**Which biaxial strain in the (0001) plane gives Ti3Mo3Si2C4 (P3m1) the wanted volume per atom**

To find the biaxial strain in the (0001) plane at which the volume per atom of Ti3Mo3Si2C4 (P3m1) is 11.57 Å³, within 0.01 Å³, I ran a series of calculations with PET-OMAD-S in UPET 0.3.1. Runs are possible only at -0.8, 0, +0.8 and +1.6 %, so that is the set of settings to choose from.

The first run, at 0 %, gave 11.67 Å³.

The value so far was too high, and since stretching a crystal usually gives it more volume, the next setting had to lie on the side that corrects this. I chose -0.8 %, which gave 11.57 Å³.

Since this lies within the tolerance, the search was complete after two runs.